Among 13 crystals that contain tantalum, the aim was to find one with a density of states near the Fermi level of 0.407 states/eV per atom within 0.020 states/eV per atom. The density of states near the Fermi level was calculated for one candidate at a time with r2SCAN in the unnamed code. Known values of the mean atomic mass for all candidates were as follows.

\begin{tabular}{lrr}
\hline
candidate & structure & mean atomic mass (u) \\
\hline
Ta2Ni & I4/mcm & 140 \\
ZrTaSi & P4/nmm & 100 \\
TiTaSi2Ge2 & C2 & 72 \\
HfTi2TaN4 & I-4m2 & 64 \\
Ta2P3 & P-6m2 & 91 \\
Ta3WSi2 & Fmm2 & 130 \\
Sr2ZrTaO6 & I4/m & 54 \\
Ta3C2 & P6\_3/mmc & 113 \\
Ta3VN2 & P3m1 & 104 \\
TaNbSi2 & Immm & 83 \\
TaPdSi & P-62m & 105 \\
HfTa3Al2C2 & P3m1 & 100 \\
TaAlCu2 & P4mm & 84 \\
\hline
\end{tabular}

Earlier results for crystals that contain tantalum had shown a tendency for those with a higher mean atomic mass to have a higher density of states near the Fermi level as well, and the search made use of this.

A first calculation for Ta3C2 yielded a density of states near the Fermi level of 0.548 states/eV per atom.

The next candidate, Ta2P3, was chosen for its lower mean atomic mass of 91 u, because the previous value was too high. It gave 0.612 states/eV per atom.

The result of Ta2P3 did not follow the expected trend and moved away from the target. This indicated that the mean atomic mass did not account for everything, and the search proceeded. As the last result was too high, the search moved to a lower mean atomic mass and took HfTi2TaN4 (64 u), giving 0.416 states/eV per atom.

At 0.416 states/eV per atom, the value for HfTi2TaN4 satisfied the target.